Suppose we want the Fermi velocity of Zr2CN (P4/mmm) to be 8.40 ×10⁵ m/s, within 0.01 ×10⁵ m/s. At which strain along [001] under uniaxial stress does this happen? We find out through calculations with r2SCAN, run in the unnamed code. Only -3, -1.5, 0, +1.5 and +3 % are available as settings for the runs, and any answer must be chosen from among them.

A first run at 0 % gives us 8.48 ×10⁵ m/s.
This is too high, but from a single run we cannot yet tell which way to go, so we make a second run at -1.5 %. It gives 8.54 ×10⁵ m/s.
The last two runs define a straight line that crosses the target at around +2.0 %. At +1.5 %, the closest setting to that, the result is 8.40 ×10⁵ m/s.
This is close enough to 8.40 ×10⁵ m/s to count as a match, so no further runs are needed. In total we made three runs.